Task: find the share of Zn replaced by Cd at which ZnSe (zinc blende) has a mean nearest-neighbour distance of 2.5313 Å, within 0.0100 Å. The runs use PBEsol in VASP 6.6.1. We can run the calculation at 0, 25, 50, 75 and 100 % only.

First run: 25 %. Result: 2.4732 Å. This is too low. One run does not show which way to go. So a second run is made at 0 %. It gives 2.4413 Å.

Draw a straight line through the last two results. It meets the target near 71 %. So the next run is at 75 %, which gives 2.5251 Å. The value lies within the tolerance, so we stop.